The question addressed was at which biaxial strain in the (001) plane the strain normal to the plane of Ti2NbCo8Cu (Pmm2) attains 2.5 %, within 0.2 %. It was answered by MACE-MPA-0 calculations performed with MACE 0.3.16. No runs can be carried out except at -2, -1, +1 and +2 %.

Initially, +2 % was used, and -2.2 % was obtained. So far the result is too low. It is known that a crystal that is stretched in a plane usually gets thinner across it. Accordingly, +1 % is chosen as the next setting, and -1.1 % is obtained. According to a straight line through the last two runs, the target lies at about -2.3 %. The closest setting available, -2 %, gave 2.5 %. This lies within the tolerance, and the search is ended.

In the table below, each run described above is given in the order of execution.

<table>
<tr><th>strain (%)</th><th>normal strain (%)</th></tr>
<tr><td>2</td><td>-2.2</td></tr>
<tr><td>1</td><td>-1.1</td></tr>
<tr><td>-2</td><td>2.5</td></tr>
</table>